Among 12 crystals that contain arsenic, a crystal is sought whose band gap is 1.68 eV, to within 0.03 eV. For this purpose the band gap is calculated candidate by candidate with HSE06@PBE using GPAW 26.7.0. Prior to these calculations, the structures had been relaxed with LDA.

The following table gives the mean atomic mass of the candidates, which is available before any calculation is made.

| candidate | structure | mean atomic mass (u) |
|---|---|---|
| Ga5As4P | I-4 | 67.9 |
| Al6SbAs5 | P3m1 | 54.9 |
| K2SnAs2S6 | P-3 | 49.0 |
| GaIn2AsP2 | P3m1 | 72.7 |
| Ga6As5P | P3m1 | 68.7 |
| Al3GaSbAs3 | Cm | 62.1 |
| Al4AsP3 | Pmm2 | 34.5 |
| Al2AsP | R3m | 40.0 |
| Al5As4P | I-4 | 46.6 |
| Al3Sb2As | Imm2 | 66.6 |
| GaAl3As4 | Cm | 56.3 |
| AlInAsP | Pm | 61.9 |

The selection makes use of the observation, from earlier results for crystals that contain arsenic, that a higher mean atomic mass is mostly accompanied by a smaller band gap.

As the first candidate, Al4AsP3 is taken. Its band gap comes out as 2.01 eV. A crystal with a higher mean atomic mass is needed because the last value is too high. The choice falls on Al5As4P (mean atomic mass 46.6 u), which gives 2.10 eV. Against the expectation from the rule of thumb, the value for Al5As4P lies further from the target. It follows that the mean atomic mass is not all that matters, and further candidates are examined. A crystal with a higher mean atomic mass is needed because the last value is too high. The choice falls on AlInAsP (mean atomic mass 61.9 u), which gives 1.67 eV. With this, the crystal that was sought has been found.